Finding a chosen formation energy among crystals that contain niobium

Goal: among 12 crystals that contain niobium, find one with a formation energy of −0.5086 eV/atom (tolerance 0.0400 eV/atom). Each candidate is calculated separately in VASP at the r2SCAN level. Known volume per atom values for the candidates, from earlier calculations:

```
candidate,volume per atom (Å³)
TiNbSi2Ge2 (C2),15.13
Nb3Al5 (Pmmm),16.20
NbVN2 (Fdd2),9.77
NbGe2 (I4/mmm),16.23
NbW7 (Cmmm),16.17
TaNb2Al7Cu2 (Cm),15.32
TaNbC (P31m),13.93
ZrNb2CN2 (Immm),11.44
TiNbV2Si4 (Pmm2),14.16
ZrTiNb4Si12 (P2),14.77
Ti5NbC2N2 (C2),11.76
TaNbN2 (Pm),11.44
```

For crystals that contain niobium, earlier results link a larger volume per atom with a higher formation energy in most cases. Candidates are picked with this in mind.

First candidate: Ti5NbC2N2, with a formation energy of −1.1985 eV/atom.

The result is below target. Next comes ZrTiNb4Si12, whose volume per atom is larger at 14.77 Å³, and it gives −0.5271 eV/atom.

Match found. The search ends with this crystal.